We search 13 crystals that contain aluminium for an effective electron mass of 0.66 mₑ, with a tolerance of 0.05 mₑ, calculating one candidate at a time with PBEsol in Quantum ESPRESSO. Earlier calculations give the band gap of each candidate, as listed in the table below.

```
candidate	band gap (eV)
AlInAs2 (Pmn2_1)	0.563
ScAl2BiO6 (P-3m1)	1.905
BaAlSiH (P3m1)	0.613
KAlC2O6 (R-3)	4.691
Al4GaIn5As6P4 (Pm)	0.559
AlIn4N5 (R-3m)	0.602
ScAl6GaN8 (C2/m)	2.594
Al4Ga2As5P (P3m1)	0.984
Al7Sb3As4 (R3m)	0.486
SrTiAl2O6 (P4/mmm)	0.392
AlInO3 (I4/mcm)	0.878
Sc2AlGaO6 (P-6m2)	3.194
ScAlO3 (Imma)	3.524
```

Among crystals that contain aluminium, a larger band gap has mostly gone with a larger effective electron mass in earlier results. This helps us decide which candidate to try.

The first candidate is Al4Ga2As5P, whose effective electron mass comes out at 0.10 mₑ. Since the value is too low, we try ScAl6GaN8, whose band gap is larger at 2.594 eV. The result is 0.64 mₑ. That is within the tolerance, so the search ends here after two runs.